Which of the crystals of space group I-42m has the wanted effective electron mass

Question: which of 15 crystals of space group I-42m has an effective electron mass of 0.412 mₑ, within 0.100 mₑ? Method: r2SCAN in VASP, one candidate per run. Earlier calculations give the band gap of each candidate. They are listed below.

```
candidate   band gap (eV)
CaZn3O4              1.92
Zn2GaAgSe4           1.25
BaCaZr2O6            4.24
GaAgHg2S4            0.52
ZrHf2TiO8            3.80
Cs3TaO8              3.76
NaLaSn2O6            2.76
CdAg2SiS4            1.40
Na2CaSiO4            4.58
Be3CoO4              1.72
Zn4Te3Se             1.70
Mg2AlCuSe4           1.96
AlGaIn2Sb4           0.48
MgCu2GeSe4           0.45
KLaZr2O6             4.22
```

For crystals of space group I-42m, the band gap and the effective electron mass mostly rise together. Earlier results show this. The choice of the next candidate follows it.

The first candidate is Mg2AlCuSe4. Its effective electron mass comes out at 0.184 mₑ. The result is below the target. The next candidate should have a larger band gap. NaLaSn2O6, at 2.76 eV, gives 0.332 mₑ. This crystal is the one sought. The search ends.